This entry seeks a crystal with a band gap of 1.146 eV, within 0.060 eV, among 11 crystals of space group Cm that contain phosphorus. Each candidate is calculated in turn with LDA, using CP2K. For each candidate, the formation energy has already been calculated. The values are as follows.

| candidate | formation energy (eV/atom) |
|---|---|
| In5BP6 | −0.14 |
| AlGa2InP4 | −0.40 |
| Al3AsP2 | −0.58 |
| Al3B3PN5 | −0.86 |
| Ag2PS4N | 0.09 |
| Ga7As2P3N2 | −0.34 |
| Al7As2P3N2 | −0.71 |
| Al2GaIn2P5 | −0.42 |
| Ti2As3P2I3 | −0.42 |
| In7As2P3N2 | −0.11 |
| Al5Sb2As2P | −0.37 |

The choice is guided by earlier results for crystals of space group Cm that contain phosphorus, in which a higher formation energy is mostly accompanied by a smaller band gap. The first candidate is In7As2P3N2, with a band gap of 0.000 eV. With the result below the target, Al3AsP2 follows, having a formation energy of −0.58 eV/atom, which is lower. Its result is 1.734 eV. The result exceeds the target. The next candidate is therefore Ga7As2P3N2, whose formation energy is higher at −0.34 eV/atom, and it yields 0.426 eV. The result falls short of the target. The next candidate is therefore Al2GaIn2P5, whose formation energy is lower at −0.42 eV/atom, and it yields 1.443 eV. A linear estimate from the last two results places the target near a formation energy of −0.40 eV/atom. The closest remaining candidate is AlGa2InP4, at −0.40 eV/atom, which yields 1.180 eV. With the target of 1.146 eV met within the tolerance, the search ends here, after five runs, with this crystal.